The aim is to find the biaxial strain in the (111) plane at which BaTiO3 (cubic perovskite) has a mean nearest-neighbour distance of 2.1554 Å, within 0.0020 Å. Each run is a PBE calculation in VASP. Runs can only be done at -3, -2, -1 and 0 %.

The first setting is -1 %, and it gives 2.1700 Å.

So far the result is too high. It is known that stretching a crystal usually moves its atoms apart. This points to -3 % as the next setting, which gives 2.1435 Å.

By a linear estimate from the last two runs, the target lies at about -2.1 %. The next run uses the nearest setting, -2 %, and gives 2.1566 Å.

This is within the tolerance, and the search ends after three runs.